The band gap across crystals of space group I4_1/a and the search for a chosen value

Calculations with r2SCAN+SOC in the unnamed plane-wave code are used to search 10 crystals of space group I4_1/a for one whose band gap comes to 3.81 eV, allowing a deviation of 0.10 eV, with one candidate calculated at a time. As a starting point, the table below collects the volume per atom of each candidate, as obtained in earlier calculations.

```
candidate  volume per atom (Å³)
SrMoO4                     14.6
AgTcO4                     13.5
BaMoO4                     16.8
CaMoO4                     13.0
SrWS4                      26.4
ZrHfO4                     11.2
HfTiO4                     10.6
HfGeO4                     10.3
CaWS4                      24.4
MoPbO4                     14.9
```

Earlier results for crystals of space group I4_1/a show that those with a larger volume per atom mostly have a smaller band gap, and this trend guides the choice of candidates.

The first candidate is ZrHfO4, and its band gap is calculated to be 4.87 eV.

Because the value exceeds the target, MoPbO4 is tried next, since its volume per atom of 14.9 Å³ is larger. It returns 2.84 eV.

From a straight line through the last two results, the target should correspond to a volume per atom of roughly 13.1 Å³, and the nearest remaining candidate, CaMoO4 with 13.0 Å³, gives 3.80 eV.

The search therefore ends with this crystal, which matches the target of 3.81 eV after three runs.